We look for the biaxial strain in the (100) plane that brings the density of MgGeO3 (Cmcm) to 5.038 g/cm³, within 0.009 g/cm³, using TPSS calculations in VASP. Each candidate setting must come from this list: -1, -0.5, 0, +0.5 and +1 %.

A first calculation at 0 % yields 5.122 g/cm³. The value so far is too high. Since stretching a crystal usually lowers its density, the next run moves to +1 %, which gives 5.032 g/cm³. The value falls inside the tolerance around the target, which ends the search after two runs. If we interpolate between the runs, the setting for exactly 5.038 g/cm³ is about +0.933 %.